To identify which of 11 crystals with the half-Heusler structure has a lattice parameter a of 6.667 Å within 0.050 Å, we compute the lattice parameter a of individual candidates sequentially with MACE-MPA-0 in MACE. Known values of mean atomic mass for the candidates are given below.

```
candidate  mean atomic mass (u)
SrICl                        83
TiCuMo                       69
LuPtBi                      193
KNaO                         26
YPdSn                       105
GdAuSn                      158
CeTeO                        95
NiPtSi                       94
LiZnN                        29
TiNiSn                       75
ZrTeO                        78
```

As earlier results for crystals with the half-Heusler structure show, candidates whose mean atomic mass is higher usually have a lattice parameter a that is larger as well. The search is steered by this trend. For the first candidate, ZrTeO, the calculation yields 6.462 Å. With the result too low, NiPtSi is selected for its higher mean atomic mass (94 u). Its calculated value is 5.533 Å. The result for NiPtSi moved away from the target, contrary to the rule of thumb, indicating that the mean atomic mass is not the only factor. The search continues. With the result too low, LuPtBi is selected for its higher mean atomic mass (193 u). Its calculated value is 6.641 Å. With this result, the desired crystal has been found after three runs in total.